For ZrO2 (Pca2_1), the lattice parameter a depends on the share of Zr replaced by Hf. The search seeks a lattice parameter a of 5.236 Å, within 0.001 Å. The calculations use the unnamed code with PBEsol. Runs can be made at 0, 25, 50, 75 and 100 % only.

The search starts at 25 %. This gives 5.250 Å. This exceeds the target. A second run is needed to find the direction. At 75 %, the value is 5.236 Å. This is close enough to the target. The search took two runs in all.